**The pressure at which Ag (fcc) reaches a chosen product of resistivity and mean free path**

Using r2SCAN in VASP, we calculate the product of resistivity and mean free path of Ag (fcc) at several values of the pressure until it reaches 8.20 ×10⁻¹⁶ Ω m², within 0.02 ×10⁻¹⁶ Ω m². Calculations are available only at 0, 2.5, 5 and 7.5 GPa, so the answer has to be chosen from among these settings.

We begin at 0 GPa and obtain 8.51 ×10⁻¹⁶ Ω m². We started at one end of the available settings, and the value there is too high. Only the settings on the opposite side can help, so the next run uses 5 GPa and yields 8.29 ×10⁻¹⁶ Ω m².

A straight line through the last two runs reaches the target at about 7.0 GPa. The nearest available setting is 7.5 GPa, which gives 8.19 ×10⁻¹⁶ Ω m². Since this lies within the tolerance of the target value, we stop here, having made three runs in total.

The table below lists every run described above, in the order in which it was carried out.

```
pressure (GPa),resistivity × mean free path (×10⁻¹⁶ Ω m²)
0,8.51
5,8.29
7.5,8.19
```